To locate the biaxial strain in the (111) plane at which GaCo (CsCl type) attains a Fermi velocity of 3.76 ×10⁵ m/s within 0.01 ×10⁵ m/s, we performed HSE06 calculations in the unnamed code at several settings. Runs are available at -1.5, -0.75, 0, +0.75 and +1.5 % and at no other setting.

A first calculation at 0 % gives a value of 3.71 ×10⁵ m/s. Because the value is too low and the direction of the change is not yet known, a second calculation is carried out at +0.75 %, giving 3.67 ×10⁵ m/s. A linear estimate based on the two latest runs puts the target near -0.94 %. Running at -0.75 %, the nearest available setting, we obtain 3.76 ×10⁵ m/s. The result therefore agrees with the target of 3.76 ×10⁵ m/s within the tolerance, and no further runs are needed.